Among 13 crystals of space group P2_1/c, we searched for one with a volume per atom of 31.7 Å³, within 0.6 Å³, calculating one candidate at a time with UPET 0.3.1 at the PET-OMAD-S level.

The table below gives the known mean atomic mass for all candidates.

| candidate | mean atomic mass (u) |
|---|---|
| MgBeS4 | 27 |
| FeTeS | 72 |
| HfSnO4 | 60 |
| MgBeSe4 | 58 |
| PtI2 | 150 |
| TiSnPb2O6 | 68 |
| BaSnS2 | 80 |
| RuAsS | 69 |
| KAuCl4 | 63 |
| HfS2 | 81 |
| FeSbS | 70 |
| MgBeTe4 | 91 |
| GeO2 | 35 |

In earlier results for crystals of space group P2_1/c, crystals with a higher mean atomic mass mostly had a larger volume per atom as well, which guides the selection here. A first calculation for GeO2 gives 14.2 Å³. As the result is too low, MgBeTe4 was taken next because of its higher mean atomic mass, 91 u, and it gives 25.2 Å³. Being too low, this led us to a candidate with a higher mean atomic mass, namely PtI2 (150 u), for which the calculation gives 31.5 Å³. This matches the target of 31.7 Å³ within the tolerance, so this crystal is the one in question.